**Finding a chosen ionisation energy among films with (11-20) faces that contain phosphorus**

Which of 11 films with (11-20) faces that contain phosphorus has an ionisation energy of 4.5 eV, within 0.1 eV? The ionisation energy is calculated for one candidate at a time. The calculations use PBEsol in GPAW 26.7.0. These calculations used fixed structures. They had been relaxed earlier with PBE.

For each candidate, the band gap has already been calculated. The values are collected below.

```
candidate         crystal structure                    film  band gap (eV)
AlGaIn2P4(11-20)               P3m1                  10.1 Å           1.51
BP(11-20)                  wurtzite                  14.4 Å           0.74
GaInSbP(11-20)                  R3m                   8.6 Å           0.88
In2AsP(11-20)                   R3m                   8.6 Å           0.96
SrIn2SbP(11-20)              P6_3mc                   8.8 Å           0.24
AlIn2AsP2(11-20)               P3m1                   8.3 Å           1.35
Ga2BiP(11-20)                   R3m                   8.4 Å           0.66
Ga4BiSbP2(11-20)                  –  8 Å, Bi at the surface           1.00
GaInP2(11-20)                  P3m1                   8.1 Å           1.64
AlBPN(11-20)                   P3m1                   6.3 Å           1.86
AlGaPN(11-20)                   R3m                   7.1 Å           0.93
```

Earlier results for films with (11-20) faces that contain phosphorus show a trend. Those with a larger band gap mostly have a higher ionisation energy. This guides the choice.

AlBPN(11-20) is calculated first. The result is 5.3 eV. This lies above the target. A smaller band gap should help. AlIn2AsP2(11-20) is taken next, with a band gap of 1.35 eV. The result is 5.3 eV. That is too high. So the next crystal should have a smaller band gap. The choice is Ga2BiP(11-20), with a band gap of 0.66 eV. It gives 4.5 eV. This is the crystal we were looking for.